Here the task is to find, among 10 crystals that contain platinum, a crystal whose mean nearest-neighbour distance is 2.3668 Å, with a tolerance of 0.0100 Å. Each candidate is calculated separately with r2SCAN, running VASP.

What I have to start with is the mean atomic mass of each candidate, listed below.

```
candidate    structure  mean atomic mass (u)
K2PtC2           P-3m1                 59.46
NiPtSi2         Pmn2_1                 77.49
Pt2SiSn         Pmn2_1                134.24
LiPt             P2_13                101.01
NiPtSiGe        P2_1/m                 88.62
Pt6SiGeSn          P-6                154.43
Mn2Zn4FePt        Pmmm                 77.79
NbPtIrW           Pmm2                166.01
Co2NiPt           Pmmm                 92.91
NiPd3Pt2Si3         Pm                 94.71
```

I rely on a pattern seen earlier for crystals that contain platinum: those with a higher mean atomic mass mostly show a larger mean nearest-neighbour distance.

I start with NiPd3Pt2Si3, whose mean nearest-neighbour distance comes out at 2.3904 Å. Since the value lies above the target, I choose a crystal with a lower mean atomic mass. This is NiPtSiGe (88.62 u), which gives 2.3666 Å. This is near enough to 2.3668 Å, and I take this crystal as the one sought.